Among 8 films with (10-10) faces, a crystal with an electron affinity of 2.95 eV within 0.05 eV is sought. The electron affinity is calculated for one candidate at a time, with TPSS in VASP 6.6.1. The crystal structures had been relaxed beforehand with PBEsol.

Values of band gap from earlier calculations are available for all candidates. They are given below.

<table>
<tr><th>candidate</th><th>crystal structure</th><th>film</th><th>band gap (eV)</th></tr>
<tr><td>BaCl2(10-10)</td><td>P-62m</td><td>20.8 Å</td><td>4.83</td></tr>
<tr><td>Mg2ZnO3(10-10)</td><td>P-3m1</td><td>10.4 Å</td><td>0.19</td></tr>
<tr><td>GaN(10-10)</td><td>–</td><td>8 Å, Ga at the surface</td><td>1.69</td></tr>
<tr><td>SiGe3(10-10)</td><td>P6_3mc</td><td>13.7 Å, H-capped</td><td>0.69</td></tr>
<tr><td>Pb3SeS2(10-10)</td><td>P-3m1</td><td>3.7 Å</td><td>0.86</td></tr>
<tr><td>AlN(10-10)</td><td>wurtzite</td><td>5.4 Å</td><td>2.72</td></tr>
<tr><td>Ga2InN3(10-10)</td><td>–</td><td>8 Å, In at the surface</td><td>0.33</td></tr>
<tr><td>BP(10-10)</td><td>wurtzite</td><td>11.0 Å</td><td>0.56</td></tr>
</table>

For films with (10-10) faces, earlier results indicate that the electron affinity is mostly smaller where the band gap is larger. Candidates are chosen accordingly.

For Pb3SeS2(10-10), the first candidate, an electron affinity of 3.40 eV is obtained. As the last value lies above the target, AlN(10-10), with a larger band gap of 2.72 eV, follows. It yields 2.95 eV. This crystal is therefore the one sought, and the search ends after two runs.